Using PBEsol in VASP 6.6.1, runs at several settings of the biaxial strain in the (10-10) plane are made until the density of NbMoN2 (P-3m1) lies within 0.02 g/cm³ of 8.94 g/cm³. Calculations are available only at -1, 0, +1 and +2 %.

A first calculation at +1 % gives 8.73 g/cm³.
Given that stretching a crystal usually lowers its density and that the present value is too low, the next run uses -1 %. Its result is 8.95 g/cm³.
With this result inside the tolerance, the search is complete after two runs.
Interpolating between the runs gives about -0.91 % for exactly 8.94 g/cm³.